## A worked example: isotropic strain and the band gap of TiO2 (rutile)

Our question: at what isotropic strain does the band gap of TiO2 (rutile) reach 1.97 eV, within 0.01 eV? We answer it with PBEsol calculations in the unnamed code. Keep in mind that we cannot pick any setting we like. Runs exist for -3, -2.4, -1.8, -1.2, -0.6 and 0 % and nothing else.

The first run is at 0 %. It gives 1.87 eV. The first run sat at the edge of the available settings. Its result was too low, so every remaining candidate lies on one side. We try -1.8 % and get 1.92 eV.

From a straight line through the last two results, we expect the target near -3.60 %. The nearest setting on offer is -3 %. There we get 1.97 eV. This is close enough to the target of 1.97 eV. We stop here.